Ti4V3MoN4 (Pmm2): biaxial strain in the (010) plane for a specified mean nearest-neighbour distance

Task: find the biaxial strain in the (010) plane at which the mean nearest-neighbour distance of Ti4V3MoN4 (Pmm2) reaches 2.001 Å, within 0.003 Å. Calculations with PBEsol in Quantum ESPRESSO answer this. The available settings are limited to -3, -1.5, 0, +1.5 and +3 %. No other values can be run.

Starting at 0 % gives 1.978 Å. The value is too low. Since stretching a crystal usually moves its atoms apart, the next run uses +1.5 %, which gives 1.990 Å. A straight-line estimate gives about +2.9 %. The nearest setting, +3 %, yields 2.000 Å. This is close enough to 2.001 Å. The search is complete.

The table gives every run from the preceding steps, ordered as they were performed.

| strain (%) | mean nearest-neighbour distance (Å) |
|---|---|
| 0 | 1.978 |
| 1.5 | 1.990 |
| 3 | 2.000 |